### Finding a crystal with a given substitution energy among cadmium-doped crystals

Here is our question. Which of 12 cadmium-doped crystals has a substitution energy of 7.081 eV, within 0.200 eV? We calculate the substitution energy for one candidate at a time, using MACE-MPA-0+D3(BJ) in MACE.

The next table shows one known value per candidate. It is the change in volume per atom, taken from earlier calculations.

<table>
<tr><th>candidate</th><th>crystal structure</th><th>defect</th><th>change in volume (%)</th></tr>
<tr><td>ZnBeO2</td><td>P3m1</td><td>Cd-doped, cell of 36 atoms</td><td>2.179</td></tr>
<tr><td>Al7As6P</td><td>Imm2</td><td>Cd-doped, cell of 28 atoms</td><td>2.310</td></tr>
<tr><td>InTe</td><td>P6_3/mmc</td><td>Cd-doped, cell of 32 atoms</td><td>0.288</td></tr>
<tr><td>Al2SiO5</td><td>P-1</td><td>Cd-doped, cell of 32 atoms</td><td>5.631</td></tr>
<tr><td>Ga2SeS</td><td>P-6m2</td><td>Cd-doped, cell of 32 atoms</td><td>1.208</td></tr>
<tr><td>Zn2GaNO2</td><td>Cmc2_1</td><td>Cd-doped, cell of 36 atoms</td><td>1.945</td></tr>
<tr><td>GaAlAs2</td><td>P3m1</td><td>Cd-doped, cell of 48 atoms</td><td>1.103</td></tr>
<tr><td>YSc3Al2N6</td><td>C2</td><td>Cd-doped, cell of 36 atoms</td><td>2.326</td></tr>
<tr><td>NaLi4F5</td><td>I4/mmm</td><td>Cd-doped, cell of 50 atoms</td><td>2.551</td></tr>
<tr><td>AlAgO2</td><td>Pna2_1</td><td>Cd-doped, cell of 32 atoms</td><td>2.732</td></tr>
<tr><td>Li5CuCl6</td><td>P3m1</td><td>Cd-doped, cell of 36 atoms</td><td>-0.327</td></tr>
<tr><td>ScGaBi2O6</td><td>R3</td><td>Cd-doped, cell of 40 atoms</td><td>-1.209</td></tr>
</table>

We can use earlier results for cadmium-doped crystals. In these, a larger change in volume per atom usually comes with a higher substitution energy. So the change in volume per atom helps us choose.

The first candidate is Cd-doped GaAlAs2. Its substitution energy comes out as 1.049 eV. This result is too low. So we pick a crystal with a larger change in volume per atom. We choose Cd-doped Al2SiO5, whose change in volume per atom is 5.631 %. It gives 7.129 eV. This crystal is the one we wanted. The search ends after two runs.